# Selecting a crystal from crystals of space group Pm-3m by its density

Among 11 crystals of space group Pm-3m, a crystal with a density of 1.55 g/cm³ is sought, with a tolerance of 0.30 g/cm³. Each candidate is calculated in turn, using revPBE in VASP. The candidates and their known mean atomic masses are listed below.

| candidate | mean atomic mass (u) |
|---|---|
| Tl | 204.38 |
| Cs | 132.91 |
| Ca3AsP | 45.23 |
| Mg | 24.30 |
| Ti | 47.87 |
| Mo | 95.95 |
| Si | 28.09 |
| Zr | 91.22 |
| Y | 88.91 |
| As | 74.92 |
| Sc | 44.96 |

Earlier results for crystals of space group Pm-3m point to a relation between mean atomic mass and density. A higher mean atomic mass mostly comes with a higher density. The search is guided by this relation. Si is calculated first. The result is 2.85 g/cm³. Since the result lies above the target, a crystal with a lower mean atomic mass is taken next: Mg, at 24.30 u, which gives 1.43 g/cm³. This crystal is therefore the one that was sought.